The aim is to identify which of 12 crystals of the Cu3Au type has a minimum optical phonon frequency of 38.69 cm⁻¹, within 4.00 cm⁻¹. The minimum optical phonon frequency is calculated for one candidate at a time, using SevenNet-l3i5 in SevenNet. Earlier calculations provide the volume per atom for every candidate, as summarised in the following table.

```
candidate,volume per atom (Å³)
YSn3,26.4
FePt3,14.8
ScIn3,23.3
ZnAg3,17.2
Cu3Pd,12.8
Sc3Tl,23.2
ZnNi3,11.4
ZnPt3,15.2
ZnAu3,17.2
ZnCu3,12.3
ZrCo3,13.2
VPd3,14.9
```

In earlier results for crystals of the Cu3Au type, those with a larger volume per atom have mostly shown a lower minimum optical phonon frequency. The search makes use of this relation when selecting candidates. For ZrCo3, the first crystal considered, the calculation gives 104.10 cm⁻¹. The value lies above the target. The search therefore moves to Sc3Tl, whose volume per atom of 23.2 Å³ is larger, and obtains 90.42 cm⁻¹. As the result is too high, a candidate with a larger volume per atom is taken next. For YSn3 (26.4 Å³), the calculation gives 39.84 cm⁻¹. With this result the search is complete after three runs. The crystal matches 38.69 cm⁻¹ within the tolerance.